At which biaxial strain in the (001) plane does the strain normal to the plane of CuAg2Sn (P2_1/m) reach -2.02 %, to within 0.40 %? Calculations with PBE in VASP 6.6.1 answer the question. The available runs cover -2.4, -1.2, +1.2 and +2.4 % and nothing in between.

A first run at +2.4 % returns -3.63 %. It is known that a crystal that is stretched in a plane usually gets thinner across it. With the current value too low, the search moves to -1.2 % and obtains 2.05 %. A linear estimate from the last two results points to about +1.4 %. We run the nearest available setting, +1.2 %, and get -2.06 %. With the target reached within the tolerance, no further runs are needed. In total the search took three runs.